Aim: find the strain along [1-100] under uniaxial stress at which ScGaInN3 (P3m1) has a minimum direct gap of 0.859 eV, within 0.005 eV. Calculations with PBE in ABINIT. Available settings for the runs: 0, +0.75, +1.5 and +2.25 %. No other values can be run.

Starting at 0 %, the result is 0.966 eV.
The starting setting was the end of the available range, and its value was too high. The search can move in one direction only. Next: +1.5 %, giving 0.895 eV.
The last two runs, joined by a straight line, put the target near +2.26 %. At +2.25 %, the nearest setting, the result is 0.858 eV.
The target was 0.859 eV, and this result is within tolerance. Done.